At which biaxial strain in the (0001) plane does La2O3 (P-3m1) reach a density of 6.49 g/cm³, within 0.01 g/cm³? This is determined by calculations with PBE+D3(BJ) in CP2K. Calculations are available only at 0, +0.75, +1.5 and +2.25 %.

Run 1: 0 %, result 6.57 g/cm³.

Value so far: too high. Physically, stretching a crystal usually lowers its density. The search therefore moves to +1.5 %, with the result 6.49 g/cm³.

This is within the tolerance, and the search ends.